Calculations with MACE-MPA-0+D3(BJ) in MACE 0.3.16 were made, one candidate at a time, to find which of 10 crystals of space group P1 reached a formation energy of −0.53 eV/atom, within 0.04 eV/atom.

Before the search, the mean nearest-neighbour distance of every candidate was available from earlier work, and these values were tabulated as follows.

| candidate | mean nearest-neighbour distance (Å) |
|---|---|
| Mg3ZnSi4P8 | 2.30 |
| Zn2Ag4Si2S7O | 2.15 |
| Hg2GeSnAs3P | 2.46 |
| Mg3ZnSi4As8 | 2.41 |
| InAgTeS | 2.58 |
| Mg5ZnHg2Te4S4 | 2.54 |
| Mg3ZnSi4N8 | 1.82 |
| Y2AlGa2InN6 | 1.99 |
| Be2SiGeAsP3 | 2.18 |
| Si3GeN4O2 | 1.69 |

Among crystals of space group P1, earlier results had shown that a larger mean nearest-neighbour distance was mostly accompanied by a higher formation energy. I used this to choose the next candidate.

For the first candidate, Be2SiGeAsP3, the calculation gave a formation energy of −0.29 eV/atom.

Since the result was too high, the next candidate was chosen with a smaller mean nearest-neighbour distance. This was Y2AlGa2InN6 (1.99 Å), which gave −1.00 eV/atom.

Based on a linear estimate from the last two results, the target corresponded to a mean nearest-neighbour distance of about 2.12 Å. Next came Zn2Ag4Si2S7O, the nearest remaining candidate (2.15 Å), which gave −0.66 eV/atom.

The search ended without a match. Based on the results and the rule that guided the search, the wanted crystal should have had a mean nearest-neighbour distance between 2.15 Å and 2.18 Å, but none of the untried candidates fell in that range. The closest result was that of Zn2Ag4Si2S7O, at −0.66 eV/atom.